### The pressure that gives In2SbAs (P3m1) a chosen volume per atom

This entry finds the pressure at which the volume per atom of In2SbAs (P3m1) reaches 30.369 Å³, within 0.100 Å³. Calculations with PET-OMAD-S in UPET supply each value. Runs are possible at 0, 1.5, 3 and 4.5 GPa only.

Starting at 4.5 GPa, the calculation gives 28.937 Å³. The current value is too low. It is known that pressure lowers the volume per atom. This points the search to 1.5 GPa, and the run there gives 30.425 Å³.

With this result inside the tolerance, the search concludes after two runs. An interpolation between the runs puts the exact value of 30.369 Å³ near 1.61 GPa.